This page tracks a search through 15 films that contain strontium for a work function of 4.093 eV within 0.100 eV, with each candidate calculated separately in SIESTA at the PBE level. From previous calculations we already know the mean nearest-neighbour distance of each candidate. These values are listed here.

| candidate | crystal structure | film | mean nearest-neighbour distance (Å) |
|---|---|---|---|
| SrLa(11-20) | WC type | 3.9 Å | 3.774 |
| SrCu2O3(100) | Cmmm | 6.0 Å | 2.039 |
| BaSrCuO3(010) | Imm2 | 4.0 Å | 2.122 |
| Sr3La3P2I10(001) | – | 9 Å, P at the surface | 3.095 |
| Sr6CaY(111) | – | 14 Å, Y at the surface | 3.840 |
| Sr2AuC(001) | Cmcm | 10.0 Å | 2.740 |
| SrLaNi4Si4(100) | – | 8 Å, Sr at the surface | 2.434 |
| Sr6CaLa(111) | – | 14 Å, La at the surface | 3.885 |
| SrMgIn(10-10) | – | 9 Å, Mg at the surface | 3.230 |
| SrIn2(10-10) | – | 9 Å, In at the surface | 3.244 |
| Ba4Sr(100) | I4/m | 16.2 Å | 4.100 |
| Sr3Ca(111) | – | 14 Å, Ca at the surface | 3.948 |
| SrNi2As2(101) | I4/mmm | 7.7 Å | 2.490 |
| SrFe2BiAs(101) | – | 8 Å, Bi at the surface | 2.600 |
| SrInBi(10-10) | – | 9 Å, Bi at the surface | 3.168 |

To pick candidates, we rely on what earlier results for films that contain strontium show: those with a larger mean nearest-neighbour distance mostly have a smaller work function.

The first candidate is Sr3La3P2I10(001), and its work function comes out as 3.954 eV.

Because the result is too low, we choose Sr2AuC(001) next, whose mean nearest-neighbour distance of 2.740 Å is smaller. Its value is 2.225 eV.

Contrary to the rule of thumb, Sr2AuC(001) takes us further from the target, which shows that the mean nearest-neighbour distance alone does not decide the outcome. We carry on from here. Because the result is too low, we choose BaSrCuO3(010) next, whose mean nearest-neighbour distance of 2.122 Å is smaller. Its value is 2.796 eV.

Below target. A candidate with a smaller mean nearest-neighbour distance is taken: SrCu2O3(100), mean nearest-neighbour distance = 2.039 Å, giving 4.029 eV.

With 4.029 eV, SrCu2O3(100) meets the target of 4.093 eV, and the search ends after four runs.